Tuning the band gap of Al2In2As3P (Cm) through the strain along [010] under uniaxial stress

Here is our question. At which strain along [010] under uniaxial stress does the band gap of Al2In2As3P (Cm) reach 0.75 eV, within 0.01 eV? We answer it with PBE calculations in CP2K 2026.2. Keep in mind how the structures were prepared. They were relaxed earlier with PBEsol. Keep in mind that only a few settings are available. They are -2.4, -1.6, -0.8 and 0 %.

Let us start with 0 %. The result is 0.87 eV. The first run sat at one end of the range of settings, and its result came out too high. That leaves settings on one side only. The next run, at −0.8 %, gives 0.84 eV. The last step went the right way. It did not go far enough. So we continue to −1.6 %, which gives 0.80 eV. Draw a straight line through the last two runs. It reaches the target at about −2.60 %. The nearest available setting is −2.4 %, which gives 0.76 eV. That is what we wanted. The target of 0.75 eV is reached within the tolerance, and the search ends after four runs.